The aim was to find which of 8 films with (010) faces had a surface energy of 2.58 J/m², within 0.07 J/m². The surface energy was calculated for one candidate at a time with MACE-MPA-0+D3(BJ) in MACE. For each candidate the mean nearest-neighbour distance was known from earlier calculations, as listed in the following table.

```
candidate,crystal structure,film,mean nearest-neighbour distance (Å)
InS(010),Pnnm,16.0 Å,2.5589
ZnCd3O4(010),C2/m,4.9 Å,2.0610
In3AsPN(010),Cm,8.1 Å,2.2776
ScAlN2(010),C2/m,4.5 Å,1.9918
Ta2O5(010),Cmmm,6.5 Å,1.9324
Ga2AsP(010),Cm,17.6 Å,2.3739
Ta2As3P(010),Cm,10.0 Å,2.5278
Al2GaN3(010),Imm2,14.1 Å,1.8751
```

For films with (010) faces, a larger mean nearest-neighbour distance had mostly gone with a lower surface energy in earlier results, and this was used to decide which candidate to try.

1. For ZnCd3O4(010), the first candidate, the surface energy came out as 1.36 J/m².
2. The value was below the target. A smaller mean nearest-neighbour distance was needed, and Al2GaN3(010), at 1.8751 Å, gave 2.59 J/m².

Its result matched 2.58 J/m² within the tolerance, which made it the crystal looked for.